The aim is to find the strain along [110] under uniaxial stress at which the density of BaIn2 (P4/nmm) comes to 6.048 g/cm³, within 0.008 g/cm³. Calculations with r2SCAN in the unnamed plane-wave code are used for this. Calculations are possible at -4.5, -3, -1.5 and 0 % and at no other settings.

A first run is made at 0 %. It gives 5.885 g/cm³. As stretching a crystal usually lowers its density, and the present result is too low, the setting −3 % lies on the appropriate side. Its run gives 5.992 g/cm³. Drawing a straight line through the last two results places the target at about −4.6 %. The run is made at −4.5 %, the nearest setting, and gives 6.047 g/cm³. Since this is within the tolerance, the search is closed, having taken three runs in total.